## Selecting one of the crystals of space group P2_1 that contain silicon by its density of states near the Fermi level

To find which of 10 crystals of space group P2_1 that contain silicon has a density of states near the Fermi level of 0.41 states/eV per atom within 0.02 states/eV per atom, candidates are calculated one at a time with PBEsol in VASP.

The table below lists the mean nearest-neighbour distance of every candidate, taken from earlier calculations.

| candidate | mean nearest-neighbour distance (Å) |
|---|---|
| CoReSi2 | 2.32 |
| VMnSi2 | 2.31 |
| Pt2SiGe | 2.43 |
| VFeSi2 | 2.30 |
| NiPdSi2 | 2.40 |
| Ni2SiGe | 2.36 |
| Ru2SiPb | 2.46 |
| CrFeSi2 | 2.27 |
| IrRuSiGe | 2.41 |
| Pd2SiGe | 2.48 |

Earlier results for crystals of space group P2_1 that contain silicon show that those with a larger mean nearest-neighbour distance mostly have a lower density of states near the Fermi level. This guides the choice of the next candidate. The first candidate is Ni2SiGe, with a density of states near the Fermi level of 0.37 states/eV per atom. Too low, so CoReSi2 is tried next, with a smaller mean nearest-neighbour distance of 2.32 Å. Its result is 0.41 states/eV per atom. With this result the target is met, and the search among the crystals is complete.